At what pressure does the mean nearest-neighbour distance of Ni3Cu3Sn2 (R3m) come to 2.5378 Å, within 0.0010 Å? To find out, calculations were run with r2SCAN in VASP. Calculations are available only at the settings 0, 1.5, 3, 4.5 and 6 GPa.

At 3 GPa, the first calculation yields 2.5411 Å. It is established that pressure usually brings the atoms closer together. Since the value so far is too high, the search moved to 4.5 GPa, where the calculation gave 2.5343 Å. No available setting meets the tolerance. The settings 3 GPa and 4.5 GPa are neighbours, and the target of 2.5378 Å lies between their results, but neither result is close enough. The closer of the two is 3 GPa, with 2.5411 Å. A straight line between the two results reaches the target at about 3.7 GPa.